The task is to find the pressure at which the density of Co4NiGe (P-6m2) reaches 9.438 g/cm³, within 0.020 g/cm³. PBEsol calculations in VASP provide the answer. The setup permits calculations at 0, 2.5, 5 and 7.5 GPa and at no other settings.

We start at 0 GPa and obtain 9.338 g/cm³. The current result is too low, and pressure raises the density. The search therefore tries 2.5 GPa next and obtains 9.443 g/cm³.

This is close enough to 9.438 g/cm³ to meet the tolerance, so no further runs follow. Between the calculated points, the value reaches exactly 9.438 g/cm³ at roughly 2.38 GPa.